### Strain along [110] under uniaxial stress as a control on the volume per atom of TiAl3 (I4/mmm)

The aim here is to find the strain along [110] under uniaxial stress at which TiAl3 (I4/mmm) attains a volume per atom of 15.62 Å³, to within 0.01 Å³. The volume per atom is computed with r2SCAN in VASP. No settings other than -2.4, -1.6, -0.8 and 0 % were considered in the runs.

The search opens with a run at -0.8 %, which gives 15.52 Å³. The current value is too low, and the physics offers a clear guide here: stretching a crystal usually gives it more volume. Following this, the search turns to 0 %, where the value is 15.62 Å³. With the result now inside the tolerance, the search ends. It required two runs in all.